We search for the biaxial strain in the (001) plane that gives KTaO3 (cubic perovskite) a minimum direct gap of 3.308 eV within 0.002 eV. The minimum direct gap is calculated with r2SCAN in GPAW. Only the settings -2.4, -1.2, 0, +1.2 and +2.4 % are available for calculation.

At +2.4 %, the first run yields 3.131 eV. A value that is too low at the end of the range leaves only one direction open. This was the case for the first run. The next run used 0 %. The calculation gave 3.281 eV. A larger step in the same direction is needed. The run at -1.2 % gives 3.303 eV. The change was in the right direction but too small. A run further on, at -2.4 %, gives 3.308 eV. This run at -2.4 % gives 3.308 eV, which meets the target of 3.308 eV. The search took four runs.